This section describes a search among 11 crystals that contain tellurium for a shear modulus of 20.70 GPa (tolerance 0.70 GPa). Candidates were calculated sequentially with Stillinger-Weber in LAMMPS 22 Jul 2025. The volume per atom of each candidate, as known from earlier calculations, is listed in the table below.

| candidate | structure | volume per atom (Å³) |
|---|---|---|
| Hg4TeS3 | Cm | 27.0 |
| Zn2CdHgTe2Se2 | Pc | 28.1 |
| Zn2Hg4Te3Se2S | Pm | 28.3 |
| Zn3Te2S | C222 | 25.5 |
| Cd12TeSeS10 | P1 | 25.8 |
| Hg5TeSe3S | Imm2 | 28.5 |
| HgTe | wurtzite | 33.7 |
| Zn5CdTe6 | P3m1 | 29.3 |
| Cd6TeSe4S | Cm | 28.1 |
| Cd6TeS5 | P3m1 | 26.2 |
| Zn7CdTe4Se2S2 | Pm | 25.4 |

Earlier results for crystals that contain tellurium show that those with a larger volume per atom mostly have a lower shear modulus, and this trend was used to guide the choice of candidates.

Starting with Zn3Te2S, the calculated shear modulus is 30.42 GPa.

As the result exceeds the target, we turned to Zn2Hg4Te3Se2S, whose volume per atom is larger (28.3 Å³). The calculated value is 18.01 GPa.

The value lies below the target. The next candidate, Hg4TeS3, has a smaller volume per atom of 27.0 Å³ and yields 20.25 GPa.

Its value matches the target of 20.70 GPa within the tolerance, so this is the crystal being looked for.